This section seeks the thickness of a film with (001) faces at which W (bcc) attains a density of states near the Fermi level of 1.1 states/eV per atom, to within 0.1 states/eV per atom, using PBE as implemented in GPAW 26.7.0. Calculations are available only at 6.4, 11.2, 15.9 and 20.7 Å, so the answer can be given only in terms of these settings.

A first calculation at 20.7 Å gives a value of 0.7 states/eV per atom. The opening run used a setting at the limit of the range, and its value turned out to be too low. This left only one side of the range open, so the search moved on to 11.2 Å, where the value was 0.9 states/eV per atom.

The change went the right way without going far enough, so a run further along, at 6.4 Å, follows. It gives 1.2 states/eV per atom. The result is thus within the tolerance, which concludes the search after three runs.

The complete sequence of runs set out above is given in the table below, from the first calculation to the last.

\begin{tabular}{lr}
\hline
thickness (Å) & DOS within 0.2 eV of the Fermi level (states/eV per atom) \\
\hline
20.7 & 0.7 \\
11.2 & 0.9 \\
6.4 & 1.2 \\
\hline
\end{tabular}